For In7Cu2Ag2Au (P2), we look for the pressure that gives a lattice parameter c of 5.3052 Å, to within 0.0050 Å. Each run is a PBEsol calculation in VASP 6.6.1. The choice is restricted to 0, 2, 4 and 6 GPa, since these are the only settings at which a run can be made.

Our first calculation is made at 0 GPa. It gives 5.4086 Å. So far the value is too high. Physics gives a clear hint here: pressure usually shortens the lattice parameters. Following that hint, we move to 2 GPa and obtain 5.3632 Å. A linear estimate from the last two runs puts the target near 4.6 GPa. The nearest setting we can use is 4 GPa, and it gives 5.3316 Å. Drawing a straight line through the last two results, we expect the target at roughly 5.7 GPa. We run at 6 GPa, the closest available setting, and obtain 5.3061 Å. The search is finished, since this value is close enough to 5.3052 Å. It took four runs.